Task: find the strain along [100] under uniaxial stress at which Zr2SiGeO8 (I-4) has a minimum direct gap of 4.214 eV (tolerance 0.008 eV). Method: PBE, in Quantum ESPRESSO 7.5. The admissible settings are -1.6, -0.8, 0, +0.8 and +1.6 %, and no others.

Run 1 (−0.8 %): 4.185 eV. The result falls short of the target. To find the direction, a second run is made at 0 %, giving 4.153 eV. By a straight line through the last two points, the target lies at about −1.53 %. Next run at −1.6 %, the nearest possible setting, gives 4.211 eV. The result lies within the tolerance around the target 4.214 eV. The search stops after three runs.